The change in volume per atom of point defects in crystals that contain oxygen: a screening for a target value

Which of 12 point defects in crystals that contain oxygen has a change in volume per atom of 6.10 %, within 0.20 %? Calculations with MACE-MPA-0 in MACE are run for one candidate at a time. The table below lists the distance to the site's neighbours for each candidate. These values come from earlier calculations.

```
candidate  crystal structure                      defect  mean distance to neighbours (Å)
BaRu2O6                P-31m                    16.7% Cl                           2.5192
NaTiO2                  R-3m  Zr-doped, cell of 28 atoms                           2.1437
TiZn2O4               P4_322  Sb-doped, cell of 28 atoms                           2.0387
MgZn2O3               Cmc2_1  Br-doped, cell of 24 atoms                           2.4549
AlAgO2                Pna2_1   P-doped, cell of 32 atoms                           2.3603
ScAlO3                    R3  Zr-doped, cell of 40 atoms                           2.1610
TiSnO4                 F-43m  Sb-doped, cell of 24 atoms                           1.9164
CaSiO3                   P-1  Ga-doped, cell of 30 atoms                           1.8411
Al3GaO6                  R-3  Ge-doped, cell of 40 atoms                           1.9646
Sr2CuTeO6               I4/m                     3.33% N                           1.9589
TiSi2O6                 C222  Bi-doped, cell of 36 atoms                           2.1460
GeSn3O8                 Cmmm  Al-doped, cell of 24 atoms                           1.9597
```

Earlier results for point defects in crystals that contain oxygen show that a larger distance to the site's neighbours mostly goes with a larger change in volume per atom. This trend guides the choice of candidates.

First, Ga-doped CaSiO3 is examined. Its change in volume per atom is 2.94 %. The target lies above this value. The next crystal should have a larger distance to the site's neighbours, and Zr-doped NaTiO2, at 2.1437 Å, is chosen. Its result is 2.14 %. With Zr-doped NaTiO2, the value moved away from the target instead of toward it. The distance to the site's neighbours does not account for everything. The search is continued. Since the result is too low, a candidate with a larger distance to the site's neighbours is chosen. Br-doped MgZn2O3 has a distance to the site's neighbours of 2.4549 Å and gives 6.03 %. This crystal meets the target of 6.10 % within the tolerance. Three runs were needed in total.